## Candidates for a target density among crystals of space group P2/m that contain niobium

Candidates: 14 crystals of space group P2/m that contain niobium. The density of each is calculated in turn with PET-OMat-S in UPET until one reaches 7.925 g/cm³ within 0.200 g/cm³.

Known mean atomic mass for all candidates:

```
candidate   mean atomic mass (u)
Nb2NiPt                   109.90
HfTiTaNbN4                 69.53
ZrHfNb2N4                  63.94
HfTiNbRuN4                 59.55
Nb2O5                      37.97
TiNb5                      85.40
NbMo3N4                    54.60
NbMoAs4                    81.42
NbMo                       94.43
TaNbRu2                   119.00
HfTaNb2N4                  75.16
Nb7MoN8                    53.65
Ti2TaNbW4                 138.12
NbVW2                     127.88
```

The choice of candidate follows a trend seen in earlier results for crystals of space group P2/m that contain niobium. There, a higher mean atomic mass mostly comes with a higher density.

The first candidate is NbMo, with a density of 9.251 g/cm³. Since the value exceeds the target, NbMoAs4 is chosen next for its lower mean atomic mass of 81.42 u. Result: 7.568 g/cm³. From a straight line through the two latest results, the target corresponds to a mean atomic mass of about 84.18 u. The next candidate is TiNb5, at 85.40 u, with a result of 7.829 g/cm³. This crystal is the one sought. The search is complete.